We look for the biaxial strain in its plane at which the minimum direct gap of ZrS2 (single layer) reaches 0.939 eV within 0.010 eV, and answer this with GFN1-xTB calculations in tblite. Only the settings -1.5, 0, +1.5 and +3 % are open to calculation.

The search begins at 0 %, where the result is 1.000 eV. This lies above the target, and a single run does not show which way to go, so we make a second run at -1.5 %, which gives 1.063 eV.

A straight line through the two latest results crosses the target near +1.5 %. We therefore calculate at +1.5 %, the nearest setting, and get 0.936 eV. The value falls within the tolerance, and the search concludes here.